## Finding the pressure that gives InB3As2N2 (R3m) the wanted lattice parameter c

So, for InB3As2N2 (R3m), we're looking for the pressure where the lattice parameter c comes out at 31.744 Å, within 0.030 Å. Each run is a PBEsol calculation in VASP. The runs available to us cover 0, 4, 8, 12 and 16 GPa, and nothing in between.

Our first run is at 0 GPa, and it returns 31.968 Å. We are too high at this point. The physics helps here: pressure usually shortens the lattice parameters. So we move to 4 GPa, and that gives 31.755 Å. That is within the tolerance, so we stop.